This workflow looks for the pressure that brings the band gap of MgCd2Sn3O6 (P4mm) to 0.325 eV, with a tolerance of 0.010 eV. The calculations use PBE+D3(BJ) in VASP. No run can be made at settings other than 0, 1.5, 3 and 4.5 GPa.

The search starts at 0 GPa, where the result is 0.431 eV. Because the first run was made at an extreme setting and came out too high, every remaining choice lies on one side of it. The workflow therefore moves to 3 GPa, and this run returns 0.264 eV.

The last two results define a straight line that reaches the target at about 1.9 GPa. Since the closest setting available is 1.5 GPa, the next run uses it and gives 0.331 eV. The search is complete after three runs, because this value is within the tolerance.